Let's find which share of O replaced by N brings the lattice parameter a of ThHf2O6 (P-31m) to 5.4368 Å, within 0.0030 Å. The calculations use PBEsol in the unnamed code. Runs exist for 0, 2.78, 5.56 and 16.67 %. Those are the only settings we can pick from.

We start at 2.78 % and get 5.4306 Å.

That's under the target, and a single run doesn't show the direction. So we try 5.56 %, and that gives 5.4386 Å.

That meets the target of 5.4368 Å within the tolerance. The search took two runs in total.

An interpolation between the runs puts an exact 5.4368 Å at roughly 4.93 %.